## Crystals that contain oxygen: selection by formation energy

For 12 crystals that contain oxygen, the question is which one reaches a formation energy of -2.51 eV/atom within 0.07 eV/atom. One candidate after another is calculated with PBE+D3(BJ), using CP2K.

Each candidate's volume per atom, from earlier calculations, appears in the table below.

<table>
<tr><th>candidate</th><th>structure</th><th>volume per atom (Å³)</th></tr>
<tr><td>Li2MgGeO4</td><td>C2/m</td><td>8.96</td></tr>
<tr><td>MgZnO2</td><td>P3m1</td><td>12.16</td></tr>
<tr><td>GeO2</td><td>P6_422</td><td>16.63</td></tr>
<tr><td>K2Cd2O3</td><td>P2_1/c</td><td>18.54</td></tr>
<tr><td>MgZn3CdO5</td><td>Cm</td><td>12.97</td></tr>
<tr><td>MgGeO2</td><td>P2_1/m</td><td>13.82</td></tr>
<tr><td>SiO2</td><td>rutile</td><td>7.91</td></tr>
<tr><td>AlGaO3</td><td>R-3</td><td>9.28</td></tr>
<tr><td>SnPbTeO2</td><td>I4mm</td><td>19.94</td></tr>
<tr><td>CdSnO2</td><td>Amm2</td><td>17.23</td></tr>
<tr><td>Te3O4</td><td>Pmmm</td><td>22.69</td></tr>
<tr><td>SiO2</td><td>I4_1/amd</td><td>8.70</td></tr>
</table>

For crystals that contain oxygen, earlier results indicate that the formation energy is mostly higher where the volume per atom is larger. This trend guides the choice. First in line is MgGeO2. Its calculated formation energy is -1.68 eV/atom. Because the last result is too high, SiO2 (rutile) is chosen next for its smaller volume per atom, 7.91 Å³. It yields -2.65 eV/atom. The last two results, on a straight line, point to a volume per atom near 8.76 Å³. Among the candidates not yet calculated, SiO2 (I4_1/amd) (8.70 Å³) lies nearest and gives -2.62 eV/atom. This is too low, so a crystal with a larger volume per atom comes next: AlGaO3, whose volume per atom is 9.28 Å³. It gives -2.46 eV/atom. The target is met by AlGaO3, which gives -2.46 eV/atom. In total, four runs were needed.